Among 11 crystals of space group Fd-3m that contain oxygen, a crystal is sought whose minimum direct gap equals 1.37 eV, within 0.10 eV. Each candidate is calculated in turn with LDA in GPAW 26.7.0. Known values of the mean atomic mass for all candidates appear in the table below.

```
candidate  mean atomic mass (u)
AlTlO2                    65.84
CsGaO2                    58.66
Sc2Si2O7                  23.46
KAlO2                     24.52
TaAgO3                    67.36
Al2Si2O7                  20.19
TiO2                      26.62
AgSbO3                    55.53
SiO2                      20.03
CsAlO2                    47.97
CO2                       14.67
```

Among crystals of space group Fd-3m that contain oxygen, a higher mean atomic mass has mostly gone with a smaller minimum direct gap in earlier results. The choice of candidate follows this.

For the first candidate, Al2Si2O7, the minimum direct gap comes out as 4.30 eV.

The value is above the target. Moving to a higher mean atomic mass, the search turns to AlTlO2 (65.84 u), which gives 2.39 eV.

Since the result exceeds the target, the next candidate is TaAgO3, with a higher mean atomic mass of 67.36 u. Its result is 1.33 eV.

Since its value falls within the tolerance, this crystal is the one sought.